To find the pressure at which Li3FeN2 (Ibam) has a maximum atomic spin moment of 0.336 μB (within 0.010 μB), I ran a series of PBEsol calculations with VASP. Keep in mind that the available settings are limited to 0, 4, 8 and 12 GPa.

The search begins at 12 GPa, which gives 0.307 μB. The first run used the setting at the very end of the range, and its result was too low, so the search continued with the settings on the only side left, beginning with 8 GPa. It gave 0.333 μB. That meets the target within the tolerance, so we can stop here.